The aim is to find the pressure at which the minimum direct gap of Na3Sb (P6_3/mmc) reaches 0.973 eV, to within 0.030 eV. Calculations with PBEsol in GPAW are used for this. All structures were relaxed with r2SCAN before these calculations. No settings other than 0, 2, 4, 6 and 8 GPa are available for calculation.

First run: 0.421 eV at 0 GPa. The search began at one end of the range, where the value came out too low. Moving to the only side left, 4 GPa gives 0.799 eV. Drawing a straight line through the last two results gives about 5.8 GPa, so the next run is at 6 GPa, the nearest setting. It gives 0.953 eV. That meets the target of 0.973 eV within the tolerance, and the search stops after three runs.